The question is which of 11 crystals of space group Imm2 has a maximum zone-centre phonon frequency without LO shift of 564.79 cm⁻¹, within 20.00 cm⁻¹. The maximum zone-centre phonon frequency without LO shift is calculated with PBEsol in the unnamed code, one candidate after the other.

The following table gives the known mean nearest-neighbour distance of the candidates. All values are from earlier calculations.

```
candidate	mean nearest-neighbour distance (Å)
Cd3Te2Se	2.695
Al5AsP3N	2.256
Hg3Te2Se	2.713
TaVN2	2.120
Ge3Sn3N8	1.996
Ga2In3N5	2.013
In2BAs3	2.272
In5SbAs2P2	2.619
AuSi2P3	2.260
LuYGa2O6	2.009
Ga2InSbAs2	2.516
```

The choice follows a trend seen in earlier results for crystals of space group Imm2. When the mean nearest-neighbour distance is larger, the maximum zone-centre phonon frequency without LO shift is mostly lower.

We start with Cd3Te2Se. It gives 179.45 cm⁻¹. This is too low. So a crystal with a smaller mean nearest-neighbour distance is next: Al5AsP3N, with 2.256 Å. It gives 509.15 cm⁻¹. The last two results give a linear estimate: a mean nearest-neighbour distance of about 2.182 Å. Of the candidates left, TaVN2 is closest, at 2.120 Å. It gives 674.56 cm⁻¹. After three runs, the search stopped without a hit. The expected range for the mean nearest-neighbour distance is 2.120 Å to 2.256 Å. This follows from the results and the rule used to pick candidates. No untried candidate is inside this range. The best result was 509.15 cm⁻¹, for Al5AsP3N.